# Exercise: tuning the band gap of InP (wurtzite) through the strain along [11-20] under uniaxial stress

Our target is a band gap of 0.57 eV for InP (wurtzite), with a tolerance of 0.01 eV. The quantity to vary is the strain along [11-20] under uniaxial stress. Calculations are done with PBEsol in SIESTA. The allowed settings are -2.4, -1.6, -0.8 and 0 %, and no others.

Start with a run at 0 %. This gives 0.65 eV. The first setting lies at the end of the range. Its value is too high. So the search continues on the one side that is left, with -1.6 %. This gives 0.60 eV. We draw a straight line through the last two results. It meets the target near -2.56 %. We run at -2.4 %, the closest setting, and get 0.57 eV. This lies within the tolerance, so we are done.

The table that follows repeats each run described above. The runs are given in the order in which they were made.

```
strain (%)  band gap (eV)
0                    0.65
-1.6                 0.60
-2.4                 0.57
```